**Searching crystals of four elements for a target minimum direct gap**

Using VASP 6.6.1 at the LAK level, we looked for a crystal among 11 crystals of four elements whose minimum direct gap is 1.48 eV, within 0.20 eV, one calculation at a time. The geometries used here come from an earlier relaxation with r2SCAN.

The mean atomic mass is already known for each candidate:

```json
[
  {"candidate": "ZrHf2SiO8", "structure": "C222", "mean atomic mass (u)": 50.36},
  {"candidate": "RbSn2P3O12", "structure": "R-3", "mean atomic mass (u)": 33.77},
  {"candidate": "Zr2HfTiO8", "structure": "C222", "mean atomic mass (u)": 44.73},
  {"candidate": "Sr2MgPb2O7", "structure": "P-42_1m", "mean atomic mass (u)": 60.49},
  {"candidate": "InPbAsSe", "structure": "R3m", "mean atomic mass (u)": 118.98},
  {"candidate": "K2PO3F", "structure": "Pnma", "mean atomic mass (u)": 25.17},
  {"candidate": "LaSc2BiO6", "structure": "P4/mmm", "mean atomic mass (u)": 53.38},
  {"candidate": "AlGaSbAs", "structure": "Cm", "mean atomic mass (u)": 73.35},
  {"candidate": "ZnCd5Se3S3", "structure": "P3m1", "mean atomic mass (u)": 80.04},
  {"candidate": "AlAgHg2Te4", "structure": "I-42m", "mean atomic mass (u)": 130.80},
  {"candidate": "ScGaAg2S4", "structure": "I-42m", "mean atomic mass (u)": 57.33}
]
```

For crystals of four elements, earlier results show that a higher mean atomic mass mostly goes with a smaller minimum direct gap. The choice of candidate follows this.

1. The first candidate is Zr2HfTiO8, with a minimum direct gap of 3.54 eV.
2. Above the target, hence a higher mean atomic mass: ZnCd5Se3S3, with 80.04 u, gives 1.47 eV.

This meets the target of 1.48 eV, so it is the crystal in question.